### The Young's modulus across crystals of space group P-3m1 that contain oxygen and the search for a target value

We search 15 crystals of space group P-3m1 that contain oxygen for a Young's modulus of 104 GPa. The tolerance is 6 GPa. Candidates are calculated one at a time with SevenNet-l3i5 in SevenNet.

For each candidate, earlier calculations provide the formation energy. These values are collected below.

| candidate | formation energy (eV/atom) |
|---|---|
| Ag8O3F | −0.18 |
| TiAl2PbO6 | −2.36 |
| ScAl2InO6 | −2.77 |
| CdCu2SiO4 | −0.84 |
| Ba3Nb2PbO9 | −2.56 |
| HfAl2PbO6 | −2.54 |
| Sr3MgNb2O9 | −2.86 |
| La2YAl3O9 | −3.27 |
| AlGa3Cu4O8 | −1.51 |
| Nb4BPO2 | −0.94 |
| ScInCu2O4 | −1.76 |
| ZrAl2PbO6 | −2.48 |
| Sc2GaInO6 | −2.45 |
| Ba3Zr2SnO9 | −2.90 |
| Ca9Ge2SnO3 | −1.59 |

We know something from earlier results. In crystals of space group P-3m1 that contain oxygen, the Young's modulus is mostly lower when the formation energy is higher. The search uses this.

Starting with TiAl2PbO6, we obtain 137 GPa.

The result is too high. Ca9Ge2SnO3 has a higher formation energy, namely −1.59 eV/atom. It comes out at 87 GPa.

Linear estimate from the last two results: formation energy about −1.85 eV/atom. Closest remaining candidate ScInCu2O4 (−1.76 eV/atom) gives 103 GPa.

The target was 104 GPa. This crystal meets it, so the search stops here.